Among 11 crystals that contain bismuth, one with a minimum direct gap of 2.08 eV is sought. The tolerance is 0.09 eV. Calculations use PBE in VASP and cover one candidate per run.

The following table gives the mean nearest-neighbour distance of the candidates. These values come from earlier calculations.

| candidate | mean nearest-neighbour distance (Å) |
|---|---|
| Al3BiO6 (R3) | 1.94 |
| LiTi2BiO6 (P4/mmm) | 2.09 |
| Sc2AlBiO6 (R32) | 1.97 |
| CuBiS2 (Pnma) | 2.39 |
| Zr4BiSb3O14 (R-3m) | 2.16 |
| Li3LaBiP (P3m1) | 2.73 |
| KTaAlBiO6 (P4mm) | 2.08 |
| Li2BiPF12 (P-1) | 1.85 |
| Ca4BiPO (I4mm) | 2.60 |
| TaSn2BiO6 (Pmm2) | 2.07 |
| Cu3BiS3 (P2_12_12_1) | 2.31 |

Among crystals that contain bismuth, a larger mean nearest-neighbour distance mostly goes with a smaller minimum direct gap. Earlier results show this. The search uses it as a guide.

Run 1: CuBiS2. Result: 0.65 eV. The result falls short. The search moves to a smaller mean nearest-neighbour distance. The candidate is Al3BiO6, at 1.94 Å. The result is 2.81 eV. By a straight line through the last two points, the target needs a mean nearest-neighbour distance of about 2.09 Å. Of the remaining crystals, LiTi2BiO6 is closest with 2.09 Å. It yields 2.32 eV. Linear estimate: mean nearest-neighbour distance of about 2.16 Å. Nearest remaining candidate: Zr4BiSb3O14, at 2.16 Å. Result: 2.12 eV. The tolerance is met. This crystal is the result of the search.